Aim: find the biaxial strain in the (001) plane at which Sn2Pb2Te2SeS (Pm) has a minimum direct gap of 1.068 eV (tolerance 0.006 eV). Method: PBE0@PBE, run in GPAW 26.7.0. Structures were relaxed beforehand with PBE. Possible settings for the runs: -1, -0.5, 0, +0.5 and +1 % only.

At 0 % the result is 1.097 eV. Result above target, direction not yet known. A further run at −0.5 % gives 1.064 eV. The run at −0.5 %, with 1.064 eV, is close enough to 1.068 eV. Total: two runs.